Finding the strain along [010] under uniaxial stress that gives Pt8SeS7 (P1) the wanted transverse strain

At which strain along [010] under uniaxial stress does the transverse strain of Pt8SeS7 (P1) reach −0.29 %, within 0.06 %? To answer this, we ran r2SCAN calculations in VASP 6.6.1. We only have calculations at -1.6, -0.8, +0.8 and +1.6 %, so those are the settings to choose from.

The first run, at +1.6 %, gives −0.54 %. So far the result is too low. We know that a crystal that is stretched in one direction usually shrinks across it, so the search moves to +0.8 %. That run gives −0.27 %. That result is within the tolerance, which ends the search. For exactly −0.29 %, interpolation between the runs suggests about +0.859 %.